# Locating a target transverse speed of sound among crystals that contain mercury

To find a crystal among 13 crystals that contain mercury whose transverse speed of sound is 1.80 km/s, within 0.02 km/s, we run SevenNet-l3i5 calculations in SevenNet for one candidate at a time.

For each candidate the mean nearest-neighbour distance is already known from earlier calculations. These values are collected below.

```
candidate           structure  mean nearest-neighbour distance (Å)
Cd4Hg2TeSe5              P3m1                                2.710
Zn2CdHg3Se6              P3m1                                2.602
Mg6CdHgF16               C2/m                                2.034
ZnHgSe2                  P3m1                                2.557
KHgCl3       cubic perovskite                                2.892
Mg3CdHg2Te6                Pm                                2.836
MgHgS2                    R3m                                2.505
Zn2CdHgS4                P3m1                                2.437
ZnCd2HgTe4               P3m1                                2.805
CdHg4Te5                 Imm2                                2.878
CdHg4S5                  Imm2                                2.589
Zn2Hg2Te3S               Pmm2                                2.610
ZnHgS2                     Cm                                2.438
```

Earlier results for crystals that contain mercury show that those with a larger mean nearest-neighbour distance mostly have a lower transverse speed of sound. This guides the choice of the next candidate.

1. The first candidate is ZnHgSe2, and its transverse speed of sound comes out as 1.56 km/s.
2. The result is too low. Following the rule of thumb, we pick Zn2CdHgS4, which has a smaller mean nearest-neighbour distance of 2.437 Å, and obtain 1.92 km/s.
3. Joining the two most recent results by a straight line, the target should lie at a mean nearest-neighbour distance of roughly 2.477 Å. We therefore try MgHgS2 (2.505 Å) and obtain 1.79 km/s.

This crystal is the one we were looking for, found after three runs.